# Selecting from crystals of space group P3m1 by effective hole mass

Using PBE in CP2K, the effective hole mass is calculated for candidates from 8 crystals of space group P3m1 in turn until one lies within 0.030 mₑ of 0.918 mₑ. The crystal structures were relaxed with PBE+D3(BJ) before these calculations.

The band gap of each candidate is known from earlier calculations and is listed below.

| candidate | band gap (eV) |
|---|---|
| HfSeS | 0.62 |
| W4TeSe7 | 0.68 |
| YAlO3 | 2.84 |
| W3MoSeS7 | 0.69 |
| Sn5SeS9 | 0.72 |
| ZrHf3Se4S4 | 0.52 |
| Hf5SeS9 | 0.43 |
| HfSnS4 | 1.05 |

For crystals of space group P3m1, earlier results link a larger band gap with a larger effective hole mass in most cases. Candidates are picked on that basis.

The search starts with HfSeS, which gives 0.305 mₑ. To bring the value up, HfSnS4 is calculated next, with a larger band gap of 1.05 eV. It yields 0.809 mₑ. The value falls short of the target, so the search moves to a larger band gap. YAlO3, at 2.84 eV, gives 1.307 mₑ. Result of the search: no match. To meet the target of 0.918 mₑ, the wanted crystal should have a band gap between 1.05 eV and 2.84 eV, judging from the computed values and the rule used to choose candidates. No untried candidate lies in this range. The best result was 0.809 mₑ, for HfSnS4.